Goal: find the shear strain between [0001] and [1-100] that gives ZnS (P6_3mc) a band gap of 2.13 eV, to within 0.01 eV. Each run is an optB88-vdW calculation in SIESTA. We can only run the calculations at 0, +1.8, +3.6 and +5.4 %.

Starting at +3.6 % yields 2.07 eV.

The value is too low, but the direction is not yet known. A second run at 0 % gives 2.13 eV. The result meets the tolerance. We stop here.